## Tuning the work function of AlCu (C2/m) through the thickness of a film with (100) faces

This search looks for the thickness of a film with (100) faces that gives AlCu (C2/m) a work function of 4.000 eV, within 0.020 eV. Each run is a calculation with r2SCAN in the unnamed code. Runs were possible at a fixed set of values, namely 4, 8.9, 13.9 and 18.9 Å.

We start at 4 Å. The result is 4.426 eV. Starting at one end of the range gave a value above the target. The search can now only go in one direction. It continues with 13.9 Å. The result there is 3.992 eV. This meets the target closely enough, and the search ends.